Among 16 crystals that contain indium, one is sought whose minimum direct gap lies within 0.100 eV of 2.428 eV. Candidates are calculated one after the other, using r2SCAN in VASP. Before these calculations, each structure had been relaxed with PBEsol. The mean atomic mass is available for all candidates before the search. The list follows.

\begin{tabular}{lr}
\hline
candidate & mean atomic mass (u) \\
\hline
LuScInN3 (Imm2) & 62.8 \\
AlIn3As4 (P3m1) & 83.9 \\
Sc3Al2InN6 (P3m1) & 32.3 \\
Al2InBP4 (Pmm2) & 37.9 \\
InCu7O4 (C2/m) & 52.0 \\
GaInHgSe4 (Aem2) & 100.1 \\
AlIn5P6 (P-4m2) & 65.6 \\
NbInPb2O6 (P4/mmm) & 71.8 \\
Ga3In2As5 (R3m) & 81.3 \\
Y2In5N7 (R-3m) & 60.7 \\
Y2Sc2InN5 (C2/m) & 45.3 \\
AlGa2InO6 (Cm) & 37.7 \\
Al2GaIn2As5 (R3m) & 72.8 \\
Ga3In2Sb5 (Imm2) & 104.8 \\
AlInSbAs (P3m1) & 84.6 \\
ScInO3 (P6\_3/mmc) & 41.6 \\
\hline
\end{tabular}

For crystals that contain indium, the minimum direct gap mostly falls as the mean atomic mass rises. Earlier results show this. The choice of the next candidate follows it.

The first candidate is Al2InBP4. Its minimum direct gap comes out at 0.895 eV.

The result is below the target. The next candidate should have a lower mean atomic mass. Sc3Al2InN6, at 32.3 u, gives 2.486 eV.

This crystal is the one sought. The search ends.